Target: an in-plane stress of 0.91 GPa for TiSn3S8 (R-3m), within 0.20 GPa. To get there, the biaxial strain in the (11-20) plane is changed and each run is calculated in GPAW with PBEsol. We can set up runs at -2, -1, +1 and +2 % and at no other setting.

Run 1, at -2 %, yields -1.87 GPa. Current value too low. As more stretching needs more tensile stress, -1 % is the setting to try now. It gives -0.91 GPa. Drawing a straight line through the two latest results points to roughly +0.9 %. At +1 %, the nearest setting, the value is 0.91 GPa. Target reached, and the search ends after three runs.